**Finding the biaxial strain in the (0001) plane at which Pt3Ru5 (P-6m2) reaches a target volume per atom**

We determine at what biaxial strain in the (0001) plane the volume per atom of Pt3Ru5 (P-6m2) comes to 14.33 Å³ within a tolerance of 0.03 Å³. The calculations are carried out with PBEsol in VASP 6.6.1. Runs are available at -2, -1, 0, +1 and +2 % and at no other setting.

The search opens with a run at 0 %, which gives 13.99 Å³. As the current result is too low and stretching a crystal usually gives it more volume, the search continues on the side this indicates, with +1 %. That run gives 14.16 Å³. A straight line through the last two runs reaches the target at about +2.0 %. The nearest available setting is +2 %, and there the calculation gives 14.33 Å³. That is close enough to the target, so the search stops at this point, having taken three runs.